Which of 13 crystals that contain lead had a density of states near the Fermi level of 0.259 states/eV per atom, within 0.020 states/eV per atom? We calculated one candidate after another with TPSS in VASP. The structures had been relaxed beforehand with PBE. Each candidate's mean atomic mass, known beforehand, is listed here.

```
candidate,mean atomic mass (u)
TiMnPb2O6 (P4/mmm),61.3
GePb (I-4m2),139.9
TiCrPb2O6 (P4/mmm),61.0
AuPbO2 (P6_3/mmc),109.0
AlPbO2 (P6_3/mmc),66.5
GePb3C2 (P3m1),119.7
LaIrPb2O6 (R-3),84.2
HfNiPb5 (P4/mmm),181.9
HfNbPb2O6 (P4/mmm),78.2
Cr3Fe3Pb2 (P-6m2),92.2
CdPbH4 (P4/mmm),53.9
PbBiO2 (P6_3/mmc),112.0
SiSn2Pb (R3m),118.2
```

For crystals that contain lead, a higher mean atomic mass had mostly come with a higher density of states near the Fermi level in earlier results, so the search followed that trend. The search began with AuPbO2, at 0.358 states/eV per atom. To bring the value down, we picked Cr3Fe3Pb2, with a lower mean atomic mass of 92.2 u, and obtained 0.515 states/eV per atom. The step to Cr3Fe3Pb2 led away from the target, against expectation, so the mean atomic mass did not tell the whole story. The search continued. Since the result was too high, we chose CdPbH4, with a lower mean atomic mass of 53.9 u. It gave 0.083 states/eV per atom. From a straight line through the two latest results, the target lay near a mean atomic mass of 69.5 u. We took AlPbO2, at 66.5 u, and obtained 0.255 states/eV per atom. It met the target of 0.259 states/eV per atom, so no further crystals were examined.